The aim is to find which of 13 zinc-doped crystals has a maximum gap near the Fermi level of 1.585 eV, within 0.100 eV. The maximum gap near the Fermi level is calculated for one candidate at a time with PBE in VASP. Earlier calculations give the following values of distance to the site's neighbours for the candidates.

```
candidate  crystal structure                      defect  mean distance to neighbours (Å)
AlBO3                   R-3c  Zn-doped, cell of 40 atoms                           1.7983
K3Au3Sb2                R-3m  Zn-doped, cell of 32 atoms                           2.6252
LiSn2BiO6                 R3  Zn-doped, cell of 40 atoms                           2.0265
ScAl2GaS6                 R3  Zn-doped, cell of 30 atoms                           2.5286
CsAuCl3               I4/mmm  Zn-doped, cell of 30 atoms                           2.4257
Na2TaNbO6                 R3  Zn-doped, cell of 30 atoms                           2.3795
MgAl2O4                 Imma  Zn-doped, cell of 28 atoms                           2.0786
CuAg3Cl4               P-43m  Zn-doped, cell of 32 atoms                           2.3356
Li2TaNbO6                 R3  Zn-doped, cell of 40 atoms                           2.1932
CsAlO2                 Fd-3m  Zn-doped, cell of 32 atoms                           1.9531
AlP              zinc blende  Zn-doped, cell of 54 atoms                           2.3878
GaAlAs2                  R3m  Zn-doped, cell of 28 atoms                           2.4748
GaAlN2                 I-42d  Zn-doped, cell of 32 atoms                           2.0220
```

Previous results for zinc-doped crystals show distance to the site's neighbours and maximum gap near the Fermi level varying in opposite directions in most cases, those with a larger distance to the site's neighbours having a smaller maximum gap near the Fermi level. This was used to direct the search.

Zn-doped Na2TaNbO6 is calculated first and gives 2.561 eV. Since the result is too high, Zn-doped ScAl2GaS6 is chosen next for its larger distance to the site's neighbours of 2.5286 Å. Its calculated value is 1.544 eV. Its value lies within the tolerance, and it is thus the crystal sought.